Search among crystals of three elements for a target density

Candidates: 10 crystals of three elements. Target: a density of 4.246 g/cm³, within 0.200 g/cm³. Method PBE+D3(BJ), code GPAW 26.7.0, one candidate per run. The following table gives the known mean atomic mass of every candidate.

```
candidate         structure  mean atomic mass (u)
Ti2I3Cl3                 Pm                 72.85
TiTeSe                  R3m                 84.81
Zr2TeS3                P3m1                 67.70
CdPbO2                 P4mm                 87.90
Ga4SeS3                  Cm                 56.76
AuBiO2                 P4mm                109.49
ReWS4                 P-6m2                 83.05
ZrSeS                P2_1/m                 67.42
BaZrTe6                Amm2                124.27
CsHgCl3    cubic perovskite                 87.97
```

Trend from earlier results, limited to crystals of three elements: higher mean atomic mass, mostly higher density. Candidates are picked accordingly.

First calculated: CdPbO2, at 8.252 g/cm³. To bring the value down, Ga4SeS3 is taken next, with a lower mean atomic mass of 56.76 u. It gives 4.184 g/cm³. It matches the target of 4.246 g/cm³. Search complete after two runs.